The task is to find the share of S replaced by As that gives MgZnHg2S4 (Pmm2) a lattice parameter c of 11.664 Å within 0.020 Å. Each run is a MACE-MPA-0+D3(BJ) calculation in MACE 0.3.16. Calculations can only be done at 0, 6.25, 12.5 and 25 %.

The first run, at 6.25 %, gives 11.611 Å.
Too low, and one result says nothing about the direction. The next run, at 25 %, gives 12.263 Å.
Since the results at 6.25 % and 25 % bracket the target, I ran 12.5 % next, which lies between them. It gives 11.667 Å.
That result is within the tolerance of the target, which ends the search.
Between the calculated points, 11.664 Å would be hit at about 12.17 %.